Finding the biaxial strain in the (100) plane at which MgSiAs2 (I-42d) reaches the wanted minimum direct gap

The question here is at which biaxial strain in the (100) plane the minimum direct gap of MgSiAs2 (I-42d) reaches 1.29 eV, within 0.02 eV. I answered it with SCAN calculations in VASP 6.6.1. I should say that runs are possible at -4.5, -3, -1.5 and 0 % and at nothing in between.

Starting at 0 %, the result was 1.49 eV. The first run was at one end of the available settings, and its result came out too high. That leaves only the settings on one side, so the next run used -3 %, which gives 1.29 eV. That meets the target within the tolerance, so there was no need to go further. In all, the search used two runs.